Candidates among crystals that contain arsenic for a required maximum zone-centre phonon frequency without LO shift

Which of 9 crystals that contain arsenic has a maximum zone-centre phonon frequency without LO shift of 331 cm⁻¹, within 5 cm⁻¹? The maximum zone-centre phonon frequency without LO shift is calculated with GFN1-xTB in tblite, one candidate at a time.

For each candidate, the bulk modulus from earlier calculations is given in the table below.

```
candidate           bulk modulus (GPa)
Ga4SbAs2P (P-42m)                 59.4
Al7As3P4 (Cm)                     69.1
Al5GaAs2P4 (Cm)                   68.1
In3AsP2 (P-4m2)                   62.5
GaAs (zinc blende)                55.8
AlGa7As6N2 (R3)                   63.0
Ga2In3As4P (R3m)                  59.6
AlGa4As5 (R3m)                    56.6
Al8AsP7 (R3)                      65.7
```

For crystals that contain arsenic, a higher maximum zone-centre phonon frequency without LO shift has mostly been found together with a higher bulk modulus in earlier results, and candidates are chosen on this basis.

Starting with Ga2In3As4P, the result is 361 cm⁻¹. As the value lies above the target, AlGa4As5 is selected, having a lower bulk modulus of 56.6 GPa. It gives 332 cm⁻¹. The target, 331 cm⁻¹, is met by this crystal, which is therefore the one sought.